The target is a minimum optical phonon frequency of 105.81 cm⁻¹, with a tolerance of 4.00 cm⁻¹. The candidates are 10 crystals of space group I4_1/amd. The minimum optical phonon frequency comes from PET-OMAD-S calculations in UPET, one crystal at a time. Earlier calculations provide these values of the bulk modulus:

\begin{tabular}{lr}
\hline
candidate & bulk modulus (GPa) \\
\hline
Ge2C & 119.0 \\
NbAl & 134.4 \\
GeO2 & 176.2 \\
CrB & 276.7 \\
TiAl & 104.9 \\
LaVO4 & 60.1 \\
AlAg & 98.9 \\
Sb2Se & 54.8 \\
HfO2 & 189.6 \\
LuAsO4 & 118.1 \\
\hline
\end{tabular}

Earlier data on crystals of space group I4_1/amd link the bulk modulus to the minimum optical phonon frequency. A higher bulk modulus there mostly means a higher minimum optical phonon frequency. This directs the search. Ge2C is calculated first. It gives 112.44 cm⁻¹. This is too high. A crystal with a lower bulk modulus is next: TiAl, with 104.9 GPa. It gives 174.98 cm⁻¹. The result for TiAl moved away from the target, against the rule of thumb. The bulk modulus is not all that counts. We need a lower bulk modulus and take Sb2Se, with 54.8 GPa. It returns 36.46 cm⁻¹. A linear estimate from the last two results gives a bulk modulus of about 79.9 GPa. The closest remaining candidate is AlAg, at 98.9 GPa. The result is 109.13 cm⁻¹. That is close enough to 105.81 cm⁻¹. This crystal is the one looked for.